Which of the films with (110) faces that contain arsenic has the ionisation energy we want?

The question is which of 15 films with (110) faces that contain arsenic has an ionisation energy of 5.187 eV, to within 0.100 eV. To answer it, we calculate the ionisation energy candidate by candidate, using PBEsol in Quantum ESPRESSO.

Before we start, it helps to look at the band gap of each candidate. These values come from earlier calculations:

```
candidate,crystal structure,film,band gap (eV)
Cd2As2O7(110),C2/m,16.4 Å,1.80
InAs(110),–,"11 Å, As at the surface",0.62
Ga5As2P3(110),–,"10 Å, As at the surface",0.72
Na2Mg2SbAs(110),Pmma,9.0 Å,0.90
BAs(110),zinc blende,10.1 Å,0.32
Al7Sb2As5(110),–,"14 Å, Sb at the surface",0.22
ScAsO4(110),I4_1/amd,9.5 Å,3.25
Al5As2P3(110),–,"10 Å, As at the surface",0.75
Ga2InAs3(110),Cmc2_1,8.0 Å,1.30
In5Sb2As3(110),–,"11 Å, Sb at the surface",0.39
Al7As5P2(110),–,"14 Å, P at the surface",0.71
Al2SbAs(110),–,"9 Å, As at the surface",0.80
Ga2SbAs(110),–,"8 Å, Sb at the surface",0.44
AlAs(110),–,"14 Å, As at the surface",0.73
In2AsN(110),–,"9 Å, N at the surface",0.15
```

For films with (110) faces that contain arsenic, a larger band gap mostly goes with a higher ionisation energy, as earlier results show. That helps us decide which candidate to try.

We begin with Cd2As2O7(110), and the result is 7.230 eV.

Too high. So we look for a smaller band gap and choose Al7Sb2As5(110), at 0.22 eV. Its result is 4.744 eV.

A linear estimate based on the last two results points to a band gap of about 0.50 eV. We pick Ga2SbAs(110), whose band gap of 0.44 eV is nearest among the remaining crystals, and get 4.412 eV.

The result for Ga2SbAs(110) moved away from the target, against the rule of thumb. So the band gap does not decide everything here, and we carry on with the search. Since the result is too low, the next candidate should have a larger band gap. We take Na2Mg2SbAs(110) (0.90 eV) and get 4.065 eV.

The value for Na2Mg2SbAs(110) went the wrong way, even though its band gap suggested otherwise. So the band gap is not all that counts, and we continue. We are below the target, which points to a larger band gap. The next candidate is Ga2InAs3(110), with a band gap of 1.30 eV, and it gives 5.122 eV.

This is the one we were after, with the target of 5.187 eV met, and the search ends after five runs.